The question addressed here is at which strain along [001] under uniaxial stress the mean nearest-neighbour distance of AlIn3P4 (Cm) reaches 2.469 Å, within 0.001 Å. It is answered by vdW-DF-cx calculations in SIESTA. Only the settings -2.4, -1.6, -0.8 and 0 % are accessible to the calculations.

At 0 %, the first calculation yields 2.475 Å.

The current value is too high. It is known that stretching a crystal usually moves its atoms apart. The search therefore moves to -1.6 %, which yields 2.469 Å.

The target is reached at -1.6 %, where the value is 2.469 Å. In total, two runs were required.